Among 13 crystals that contain aluminium, one is sought whose Drude plasma energy is 6.4 eV within 0.1 eV. Calculations with PBEsol in VASP 6.6.1 are run on one candidate after another. Earlier calculations give the Fermi velocity for each candidate:

| candidate | structure | mean Fermi velocity (×10⁵ m/s) |
|---|---|---|
| TiAl2Ir | I-4m2 | 4.38 |
| TiAlCu2 | P4mm | 3.62 |
| AlCo2Ni | C2/m | 2.10 |
| Ti2AlCu | I4/mmm | 3.23 |
| AlCuRh2 | P4/mmm | 2.76 |
| AlMo3 | Cu3Au type | 4.46 |
| AlNi | R-3m | 6.47 |
| AlCo2Mo | Heusler | 2.21 |
| AlCo3 | P-6m2 | 3.09 |
| AlCu3 | P-6m2 | 8.62 |
| AlAg3 | Fm-3m | 13.39 |
| Nb2AlC | R-3m | 4.15 |
| LiAl2Rh | Heusler | 8.20 |

In earlier results for crystals that contain aluminium, the Drude plasma energy was mostly higher where the Fermi velocity was higher. This helps decide which candidate to try. Candidate one is AlCo2Ni, which gives 5.1 eV. The value falls short, so we pick AlMo3, with a higher Fermi velocity of 4.46 ×10⁵ m/s. Its result is 5.8 eV. By a linear estimate, the target needs a Fermi velocity of about 6.48 ×10⁵ m/s. Among the remaining crystals, AlNi is closest at 6.47 ×10⁵ m/s. Its result is 6.4 eV. That matches 6.4 eV within the tolerance, so this is our crystal.